# Screening crystals that contain carbon for a target elastic constant C44

Among 11 crystals that contain carbon, the one with an elastic constant C44 of 26.17 GPa, within 4.00 GPa, was sought by calculating one candidate after another with PET-OMat-S in UPET.

The table below lists the formation energy of each candidate, as known from earlier calculations.

| candidate | structure | formation energy (eV/atom) |
|---|---|---|
| Si11GeC2 | R3m | 0.25 |
| HfTaVC2 | R3m | -0.59 |
| ScIn3C3 | P-6m2 | 0.93 |
| Zr2Hf2CN3 | P-6m2 | -1.22 |
| CaAl2C2 | P-3m1 | -0.27 |
| Mn6Ni2CN | P4/mmm | -0.11 |
| Si4Ge3SnC8 | R3m | 0.17 |
| Sc4CN3 | Pm-3m | -1.51 |
| Ta3Si3Ge5C | P3m1 | 0.35 |
| TaSiC2 | P-4m2 | 0.15 |
| Zr3TaC4 | Pm-3m | -0.86 |

Among crystals that contain carbon, a higher formation energy has mostly gone along with a lower elastic constant C44 in earlier results, which served as a guide in this search.

The first candidate is Zr3TaC4, whose elastic constant C44 comes out as 154.76 GPa.

Being too high, the result leads to ScIn3C3, a candidate with a higher formation energy of 0.93 eV/atom. Its calculation gives 11.66 GPa.

To raise the value, the search moves to a lower formation energy and takes Ta3Si3Ge5C (0.35 eV/atom), which gives 27.26 GPa.

This is the crystal that was sought, and the search ends here.